**Search among crystals that contain chlorine for a target minimum direct gap**

Which of 10 crystals that contain chlorine has a minimum direct gap of 5.7 eV, within 0.2 eV? The minimum direct gap is calculated for one candidate at a time, with PBE in FLEUR. Prior to these calculations, all structures were relaxed with PBE+D3(BJ). For all candidates, the mean atomic mass is known beforehand. The values are listed below.

| candidate | mean atomic mass (u) |
|---|---|
| LiBiCl4 (C2/m) | 60 |
| CuSbCl4 (C2/m) | 55 |
| CaCl2 (R-3m) | 37 |
| LuCuCl2F2 (P4mm) | 58 |
| ZnCl2 (R-3m) | 45 |
| BeBrCl (Ima2) | 41 |
| CaMgCd2Cl8 (P2/m) | 48 |
| CdCl2 (fluorite) | 61 |
| YCuCl2F2 (P4mm) | 44 |
| CdCl2 (P-4m2) | 61 |

The choice was guided by earlier results for crystals that contain chlorine, in which the minimum direct gap is mostly smaller where the mean atomic mass is higher.

First, YCuCl2F2 is calculated, giving a minimum direct gap of 1.8 eV.

Since the value is too low, a candidate with a lower mean atomic mass is chosen. CaCl2 (37 u) gives 5.6 eV.

The target of 5.7 eV is matched within the tolerance by this crystal, and the search was closed after two runs.